For VCoSi (half-Heusler), the volume per atom should reach 13.33 Å³, give or take 0.02 Å³. The setting varied is the biaxial strain in the (001) plane, and each run uses PBEsol in VASP. Runs are available only at the following settings: 0, +1, +2 and +3 %.

The search starts at +2 %, which gives 13.16 Å³.

The value so far is too low. Since stretching a crystal usually gives it more volume, the next setting to try is +3 %, and it gives 13.33 Å³. This result is close enough to the target of 13.33 Å³, and the search stops after two runs.